Point defects in crystals that contain antimony: selection by substitution energy

The task is to find which of 10 point defects in crystals that contain antimony has a substitution energy of 2.4 eV, within 0.1 eV. Single-candidate runs with PBE in GPAW are used. Earlier calculations give the following values of the distance to the site's neighbours for the candidates.

```
candidate	crystal structure	defect	mean distance to neighbours (Å)
Ga3Sb2As	P3m1	Ge-doped, cell of 24 atoms	2.5096
Al4SbAsP2	P-42m	C-doped, cell of 32 atoms	2.0219
BiSbTe2Se	–	P-doped, sheet, cell of 20 atoms	3.0158
Al4GaSbAs4	R3m	Te-doped, cell of 30 atoms	2.7494
Al5SbAs4	I-4	Si-doped, cell of 40 atoms	2.4531
SnBiSbTe4	–	In-doped, sheet, cell of 28 atoms	3.1392
GaInSb2	R3m	Hg-doped, cell of 28 atoms	2.8010
Li3SbTe4	P-43m	As-doped, cell of 32 atoms	2.7456
NbFeSb	half-Heusler	Zr-doped, cell of 24 atoms	2.6433
Sb2AsPO10	C2	Bi-doped, cell of 28 atoms	2.1284
```

In earlier results for point defects in crystals that contain antimony, distance to the site's neighbours and substitution energy mostly move in opposite directions, with a larger distance to the site's neighbours corresponding to a lower substitution energy. Candidates are chosen accordingly.

Starting with Si-doped Al5SbAs4 gives 1.3 eV. This is too low, so a crystal with a smaller distance to the site's neighbours is next: C-doped Al4SbAsP2, with a distance to the site's neighbours of 2.0219 Å. It gives 2.4 eV. This is within the tolerance of the target, so this crystal is the one sought.